### The density of CoPt3 (Cu3Au type) as a function of biaxial strain in the (110) plane

Goal: a density of 18.468 g/cm³ for CoPt3 (Cu3Au type), within 0.030 g/cm³, by choice of biaxial strain in the (110) plane. The runs are done with MEAM in LAMMPS. The calculations can be set up for the following settings and no others: -1, 0, +1 and +2 %.

The first run, at 0 %, gives 18.649 g/cm³. So far the result is too high. We know that stretching a crystal usually lowers its density. This points to +1 % as the next setting, which gives 18.470 g/cm³. The deviation from the target of 18.468 g/cm³ is within the tolerance, so no further runs are needed.